Adjusting the biaxial strain in the (110) plane to obtain a target band gap for CaF2 (fluorite)

We searched for the biaxial strain in the (110) plane that brought the band gap of CaF2 (fluorite) to 12.66 eV, within 0.01 eV, using GLLB-SC calculations performed with GPAW. These calculations were performed on structures previously relaxed with HSE06. The grid of settings comprised -3, -1.5, 0, +1.5 and +3 % only.

A first calculation was made at −1.5 % and gave 12.94 eV. The result exceeded the target. With only one point available, the direction of change was unknown, and a further run at 0 % gave 12.88 eV. Since the previous step was in the correct direction but too small, a run at +3 %, further along, was carried out. It yielded 12.66 eV. The result met the target of 12.66 eV within the tolerance, so no further runs were made.

In the order of execution, the runs described in this section were as follows.

```
strain (%),band gap (eV)
-1.5,12.94
0,12.88
3,12.66
```